At which share of Sn replaced by Si does the volume per atom of Ti4PdPt3Sn4 (P-43m) reach 18.587 Å³, within 0.100 Å³? We answer this with PBEsol calculations in GPAW 26.7.0. The choice is limited to 0, 25, 50, 75 and 100 %. A run at a setting in between is not possible.

Our first calculation is at 100 %. It yields 16.582 Å³. We started at an extreme setting. The value there is too low. This leaves settings on one side only. Next comes 75 %, with a result of 17.262 Å³. Fit a straight line to the last two points. It predicts the target at about 26 %. So we try 25 %, which gives 18.631 Å³. It is within the tolerance. So three runs were enough to reach the target.

The following table collects the runs described above. The first run made is at the top.

\begin{tabular}{lr}
\hline
share replaced (\%) & volume per atom (Å³) \\
\hline
100 & 16.582 \\
75 & 17.262 \\
25 & 18.631 \\
\hline
\end{tabular}